The question is which of 8 crystals of space group Imm2 has a formation energy of -1.4983 eV/atom, to within 0.1000 eV/atom. We answer it with MACE-MPA-0 calculations in MACE, one candidate at a time. We collect the mean nearest-neighbour distance of the candidates, taken from earlier calculations, in the following table.

```json
[
  {"candidate": "SiSn", "mean nearest-neighbour distance (Å)": 2.5454},
  {"candidate": "CoNi2SiGe5", "mean nearest-neighbour distance (Å)": 2.4290},
  {"candidate": "BaZrAl2O6", "mean nearest-neighbour distance (Å)": 2.0072},
  {"candidate": "SrTiAl2O6", "mean nearest-neighbour distance (Å)": 1.9219},
  {"candidate": "Co3Tc", "mean nearest-neighbour distance (Å)": 2.5025},
  {"candidate": "Ti2VW3N6", "mean nearest-neighbour distance (Å)": 2.1297},
  {"candidate": "GaIn2AsP2", "mean nearest-neighbour distance (Å)": 2.4755},
  {"candidate": "CoPt", "mean nearest-neighbour distance (Å)": 2.6135}
]
```

Earlier results for crystals of space group Imm2 show that those with a larger mean nearest-neighbour distance mostly have a higher formation energy, and this trend guides the choice among the candidates.

For GaIn2AsP2, the first candidate, we obtain a formation energy of -0.2901 eV/atom.

Being above the target, this points to a crystal with a smaller mean nearest-neighbour distance, and Ti2VW3N6, at 2.1297 Å, yields -0.8233 eV/atom.

The value exceeds the target, and we choose BaZrAl2O6, whose mean nearest-neighbour distance is smaller at 2.0072 Å. It gives -3.0413 eV/atom.

Search terminated without result. From the results so far and the search rule, the sought crystal should have a mean nearest-neighbour distance between 2.0072 Å and 2.1297 Å. None of the untried candidates falls in this interval. Closest value obtained: -0.8233 eV/atom, for Ti2VW3N6.